Goal: which of 9 crystals that contain niobium has an effective electron mass of 1.97 mₑ, within 0.06 mₑ? Effective electron mass calculated one candidate at a time, with PBEsol in SIESTA 5.4.2. Structures were relaxed beforehand with a different method, HSE06. Each candidate already has a calculated band gap. The values are below.

```
candidate	structure	band gap (eV)
BaSrScNbO6	R3	2.84
LuNbO4	I4_1/a	3.74
KNbO3	R3m	2.32
NbTlO4	P2/c	2.17
Nb4Co4Si3Ge	P-43m	0.82
NbBiO4	I4_1/a	2.87
Nb4Co4SiGe3	P-43m	1.01
ScNbO4	I4_1/a	3.36
K2TaNbO6	R3m	2.09
```

Among crystals that contain niobium, earlier results link a larger band gap to a larger effective electron mass in most cases. The choice follows this.

Run 1 is BaSrScNbO6. Its effective electron mass comes out at 0.64 mₑ. This is below the target, so a crystal with a larger band gap is next: LuNbO4, with 3.74 eV. It gives 2.00 mₑ. So this crystal meets the target of 1.97 mₑ. Search finished after two runs.